## Finding the biaxial strain in the (100) plane at which ZrTi3O8 (P2/m) reaches a set volume per atom

Target: a volume per atom of 11.117 Å³ for ZrTi3O8 (P2/m), with a tolerance of 0.030 Å³. The setting to vary is the biaxial strain in the (100) plane, and the calculations use rigid-ion Morse in LAMMPS. Only the settings -3, -1.5, 0, +1.5 and +3 % are available, so the search is limited to these values.

Run one is at +3 %. It gives 11.374 Å³. The value so far is too high. Since stretching a crystal usually gives it more volume, we move to +1.5 %, which gives 11.211 Å³.

A straight line through the last two runs reaches the target at about +0.6 %. The nearest available setting is 0 %, which gives 11.044 Å³. We end the search without a match. The neighbouring settings 0 % and +1.5 % bracket the target of 11.117 Å³, yet both miss the tolerance. 0 % comes closest, giving 11.044 Å³, and a linear estimate puts the target at about +0.7 %.